The goal here is to find the strain along [0001] under uniaxial stress at which BaTiO3 (R3m) has a volume per atom of 12.466 Å³, within 0.030 Å³. We answer this with PBEsol, using Quantum ESPRESSO 7.5. The set of allowed settings is limited to -4.5, -3, -1.5 and 0 %.

The search begins with a run at -3 %, which gives 12.518 Å³. To correct a value that is too high, we use the fact that stretching a crystal usually gives it more volume. This leads to -4.5 %, and the run gives 12.392 Å³. Here the search stops without success. The results for the neighbouring settings -4.5 % and -3 % fall on opposite sides of 12.466 Å³, and both miss the tolerance. The closer one is -3 %, at 12.518 Å³. A straight-line estimate between them gives about -3.6 %.